Searching films that contain aluminium for a target electron affinity

The question is which of 12 films that contain aluminium has an electron affinity of 5.36 eV, within 0.10 eV. The electron affinity is calculated with LDA in VASP, one candidate at a time. Geometries were taken from a PBEsol relaxation done beforehand.

Earlier calculations give the band gap for every candidate. They are listed here.

```
candidate,crystal structure,film,band gap (eV)
Al3As2P(100),I-4m2,6.0 Å,0.253
ScAlN2(11-20),P3m1,10.0 Å,2.208
LiAlO2(001),P4_12_12,14.1 Å,3.866
ScAlCu2O4(010),C2/m,7.6 Å,1.984
Al5As4P(100),Imm2,4.0 Å,1.927
GaAlN2(11-20),P3m1,6.3 Å,2.227
AlGaPN(11-20),P3m1,7.0 Å,1.022
AlCuO2(11-20),P6_3/mmc,7.1 Å,1.563
NbAlO4(100),P2_1,14.6 Å,2.460
Al2O3(100),C2/m,11.5 Å,4.374
TaAlSeO3(001),–,"10 Å, Se at the surface",1.112
AlGaSbAs(11-20),P3m1,4.2 Å,1.544
```

For films that contain aluminium, earlier data link band gap and electron affinity in opposite directions. A larger band gap mostly comes with a smaller electron affinity. The search follows this link.

Candidate one is AlGaSbAs(11-20). Its calculated electron affinity is 4.06 eV.

The result is below the target. The next candidate should have a smaller band gap. That is AlGaPN(11-20), at 1.022 eV, which gives 4.50 eV.

This lies below the target. Next is Al3As2P(100), whose band gap is smaller, at 0.253 eV. Its result is 5.35 eV.

This crystal is the one that was searched for.